Problem: find the biaxial strain in the (0001) plane at which the volume per atom of FeRuBi2O6 (R3) reaches 12.178 Å³ within 0.005 Å³. The volume per atom is calculated with PBEsol in VASP. Calculations are available only at the following settings: -2, -1, 0, +1 and +2 %.

Starting at 0 %, the result is 12.109 Å³. The setting +2 % is chosen next, since the value so far is too low and stretching a crystal usually gives it more volume. The calculation at +2 % gives 12.179 Å³. The deviation from 12.178 Å³ is within the tolerance. The search is complete after two runs.